We seek the biaxial strain in the (001) plane at which ZrHf2VO8 (Cmmm) has a band gap of 0.64 eV, within 0.01 eV. The calculations use SCAN in VASP 6.6.1. Before these calculations, the structures had been relaxed with r2SCAN. Only the following settings can be computed: -3.6, -2.4, -1.2 and 0 %.

The first run is at 0 %. It gives 0.53 eV. An extreme setting was tried first. The value there is too low. Only one direction is left open. Setting -1.2 % is run next. It yields 0.58 eV. The linear estimate from the last two runs is about -2.6 %. We run the nearest setting, -2.4 %. The result is 0.60 eV. Right direction, too small a step. The next run goes further, to -3.6 %. It returns 0.64 eV. This matches the target of 0.64 eV within the tolerance. The search ends after four runs.